Which of the crystals that contain lithium has the wanted band gap

Which of 11 crystals that contain lithium has a band gap of 3.626 eV, within 0.100 eV? We answer this by calculating the band gap with PBE in Quantum ESPRESSO 7.5, one candidate after the other. The following table gives the formation energy for each candidate, as obtained in earlier calculations.

| candidate | structure | formation energy (eV/atom) |
|---|---|---|
| Li4NbSbO6 | C2 | −2.02 |
| LiScC2 | P4/nmm | −0.35 |
| Li4Te6CO | P-62m | −0.24 |
| LiBiO3 | C2/c | −1.11 |
| Li2ZnSi2O6 | P2 | −2.38 |
| Li3Mg2 | C2/m | −0.04 |
| Li6Br3N | I4/m | −1.13 |
| LiNbO2 | P-3m1 | −1.93 |
| Li4WO4 | I4/m | −1.94 |
| LiAlW2O8 | P2 | −2.33 |
| LiLaHf3PbO9 | P3m1 | −2.99 |

For crystals that contain lithium, earlier results suggest that the band gap is mostly smaller when the formation energy is higher. The choice of candidates follows this trend. The first candidate is LiNbO2, and its band gap comes out as 0.000 eV. The target lies above this result, so the search continues with LiLaHf3PbO9, which has a lower formation energy of −2.99 eV/atom. It yields 3.642 eV. Since this matches 3.626 eV within the tolerance, the search ends with this crystal.